The aim is to find which of 11 crystals that contain selenium has an electronic permittivity of 2.30, to within 0.10. The electronic permittivity is calculated with PBE in VASP 6.6.1, one candidate at a time. Previous calculations give the band gap for each of the candidates. These values are set out in the table that follows.

```
candidate     structure  band gap (eV)
NbCu3SeS3           R3m            1.6
Na4SeSO8           F222            3.5
Zn3Se2S            Imm2            1.3
BaPbSeS             R3m            1.7
Mg4Te3Se           P3m1            1.9
NaLiSe     half-Heusler            2.5
CaSe          rock salt            2.1
CdHSeCl          P6_3mc            1.7
Mg6TeSe5           P3m1            1.6
MgZnSe2           P-4m2            1.7
CaZnSe2            P3m1            1.3
```

The choice is guided by earlier results for crystals that contain selenium: within that group, those with a larger band gap mostly show a lower electronic permittivity.

For Zn3Se2S, the first candidate, the electronic permittivity comes out at 6.86. This is too high, so the next candidate has a larger band gap: Na4SeSO8, with 3.5 eV. It gives 2.35. The search therefore ends here, after two runs, with this crystal as the answer.